Adjusting biaxial strain in the (001) plane to reach a chosen mean nearest-neighbour distance in GaCuSe2 (I-42d)

Task: set the biaxial strain in the (001) plane so that the mean nearest-neighbour distance of GaCuSe2 (I-42d) is 2.373 Å, within 0.001 Å. Method: LDA. Program: GPAW. The available settings are -1.5, -0.75, 0, +0.75 and +1.5 %. No other setting can be run.

Run 1 is at -0.75 %. It gives 2.368 Å. The value is too low. We know that stretching a crystal usually moves its atoms apart. So we move to +0.75 %. The result is 2.378 Å. A straight line through the last two runs reaches the target at about 0.00 %. The nearest available setting is 0 %. It gives 2.373 Å. This lies within the tolerance. The search is complete after three runs.